Question: which of 10 crystals that contain platinum reaches a Debye temperature of 338.0 K, within 4.0 K? I compute candidates one by one using SevenNet-l3i5 in SevenNet 0.13.0.

Known volumes per atom from earlier calculations, one per candidate:

```
candidate    structure  volume per atom (Å³)
PtRhIr2         I4/mmm                  14.8
Ni3PtSi3Ge          Pm                  13.3
MnFeCoPt          Pmmm                  12.5
Mn3CoNiPt         P4mm                  13.2
CoPt2Si6         P-3m1                  14.8
PtW               Pmma                  15.6
MnCoNi3Pt3       P-4m2                  13.0
Ni5Pt             C2/m                  11.8
Pd3Pt       Cu3Au type                  15.5
Ni2Pt3Ir5           Cm                  14.3
```

For crystals that contain platinum, earlier results show volume per atom and Debye temperature mostly moving in opposite directions: a larger volume per atom usually means a lower Debye temperature. I pick candidates accordingly.

Starting with PtW, I obtain 256.8 K.

The result is below the target. Next is Ni3PtSi3Ge, whose volume per atom is smaller at 13.3 Å³. It gives 340.6 K.

This is the crystal I was looking for, so the search ends here.